LaCu2 (P6/mmm): the pressure at which a target Fermi velocity is reached

For LaCu2 (P6/mmm), the pressure is to be found at which the Fermi velocity comes to 5.372 ×10⁵ m/s, with a tolerance of 0.006 ×10⁵ m/s. The runs are done with LDA+SOC in GPAW 26.7.0. The calculations were done on structures that had previously been relaxed with PBEsol. Runs can be performed at the following settings only: 0, 1.5, 3, 4.5 and 6 GPa.

First, 0 GPa is tried. This gives 5.385 ×10⁵ m/s. Too high a value was returned by the first run, made at an extreme setting. This left settings on a single side, of which 1.5 GPa was taken next. It gave 5.370 ×10⁵ m/s. Since the tolerance is satisfied, the search stops at this point, after two runs. About 1.30 GPa is obtained by interpolation as the setting for exactly 5.372 ×10⁵ m/s.